The aim is to find, among 13 crystals that contain cadmium, a crystal whose maximum zone-centre phonon frequency without LO shift is 108.8 cm⁻¹ within 8.0 cm⁻¹. We calculate one candidate after another, using revPBE in SIESTA 5.4.2. For each candidate, the mean nearest-neighbour distance is available from previous calculations and is listed below.

```
candidate	structure	mean nearest-neighbour distance (Å)
Al2CdPd	Heusler	2.8210
CdPbSe2	R-3m	2.9795
CdSnSeS	Pmm2	2.7182
MgCdSeS	Pmm2	2.5711
CdPbTe2	R-3m	3.1662
Cd2SeS	Pmn2_1	2.6314
CdZnS2	P3m1	2.4529
CdHgSeS	R3m	2.6070
CaCdSeS	Pmm2	2.6912
Li3Cd	Fm-3m	2.8808
CdF2	P4_2/mnm	2.2872
Cd4Pb2TeS5	P3m1	2.6870
CsCd4As3	P4/mmm	2.9231
```

Among crystals that contain cadmium, a larger mean nearest-neighbour distance has mostly gone together with a lower maximum zone-centre phonon frequency without LO shift in earlier results. This helps us decide which candidate to try.

For the first candidate, CdSnSeS, the calculation gives 202.5 cm⁻¹.

Too high, so we move to a larger mean nearest-neighbour distance and try CsCd4As3 (2.9231 Å). Its result is 178.1 cm⁻¹.

The value is too high. CdPbTe2 has a larger mean nearest-neighbour distance, namely 3.1662 Å, so it comes next, giving 113.4 cm⁻¹.

This crystal meets the target of 108.8 cm⁻¹ within the tolerance, which ends the search after three runs.